### Dependence of the maximum zone-centre phonon frequency without LO shift of Re (P6_3/mmc) on strain along [0001] under uniaxial stress, with a search for a set value

The question addressed here is at which strain along [0001] under uniaxial stress the maximum zone-centre phonon frequency without LO shift of Re (P6_3/mmc) equals 166 cm⁻¹ to within 1 cm⁻¹. Calculations with PBE in VASP are used to answer it. The available runs are restricted to the settings 0, +1, +2 and +3 %.

The initial run is made at 0 % and gives 171 cm⁻¹.
Because the initial run was made at the extreme setting and its value was too high, the search could continue in one direction only. At +1 % the value is 166 cm⁻¹.
With this result the target of 166 cm⁻¹ is met within the tolerance, and the search ends.